Choosing among crystals of three elements to match a set formation energy

We want to find, among 11 crystals of three elements, one with a formation energy of -1.21 eV/atom, give or take 0.10 eV/atom. Candidates are calculated one after another with PBE in SIESTA 5.4.2. The volume per atom of each candidate is already known from earlier calculations and is listed below.

```
candidate  structure  volume per atom (Å³)
Cu2AgIr        I-4m2                 14.19
Ni6Bi5Sb         R32                 19.67
Ga3AsP2         Imm2                 22.25
ZnGeN2        P2_1/c                 12.52
ZrTiO4         P-4m2                 10.88
Zr4C3N          R-3m                 12.90
CdAg2Au         P3m1                 18.37
LiTaO3          Pnma                 10.67
MgZn3O4           Cm                 12.30
InNiCu2        F-43m                 13.86
Ti2AgPt       P4/mmm                 16.37
```

For crystals of three elements, previous results suggest that the formation energy is usually higher when the volume per atom is larger. This steers the search.

A first calculation, for Ni6Bi5Sb, yields a formation energy of 0.05 eV/atom.

This is above the target, so we move to a crystal with a smaller volume per atom, namely Ti2AgPt (16.37 Å³), which gives -0.41 eV/atom.

Too high, then, so we look for a smaller volume per atom and pick InNiCu2 (13.86 Å³). The result is 0.02 eV/atom.

With InNiCu2, the result moves further from the target rather than closer, so the volume per atom alone cannot guide the search. We keep going. Since the value is too high, a crystal with a smaller volume per atom comes next. That is ZrTiO4, at 10.88 Å³, and it yields -3.27 eV/atom.

The last two results, taken on a straight line, reach the target at a volume per atom of approximately 12.75 Å³. The candidate closest to this value is Zr4C3N (12.90 Å³), for which the result is -1.25 eV/atom.

This crystal is the one sought, which ends the search after five runs.